The maximum zone-centre phonon frequency without LO shift of 9 crystals of space group I-42m is calculated one by one with SevenNet-l3i5 in SevenNet 0.13.0 until one comes within 10 cm⁻¹ of 845 cm⁻¹. For each candidate, the volume per atom is already known from earlier calculations and is given below.

```
candidate    volume per atom (Å³)
TlAg2AsO4                    16.8
CaTiAl2O6                     9.7
NaLaSn2O6                    13.3
RbScRu2O6                    12.0
KLi2AsO4                     13.1
HfSn3Se8                     26.2
La4FeRu3Si4                  21.2
LaScAl2O6                    10.4
CsLuSn2O6                    13.8
```

Since earlier results for crystals of space group I-42m show that those with a larger volume per atom mostly have a lower maximum zone-centre phonon frequency without LO shift, the volume per atom of each candidate offered a guide to where its maximum zone-centre phonon frequency without LO shift would lie. KLi2AsO4 is calculated first. Its maximum zone-centre phonon frequency without LO shift is 748 cm⁻¹. With the value too low, a candidate with a smaller volume per atom follows. LaScAl2O6, whose volume per atom is 10.4 Å³, gives 726 cm⁻¹. The rule of thumb does not hold for LaScAl2O6, whose result moved away from the target. Other factors besides the volume per atom play a part, and the search goes on. With the value too low, a candidate with a smaller volume per atom follows. CaTiAl2O6, whose volume per atom is 9.7 Å³, gives 850 cm⁻¹. This matches the target of 845 cm⁻¹, so the search stops with this crystal.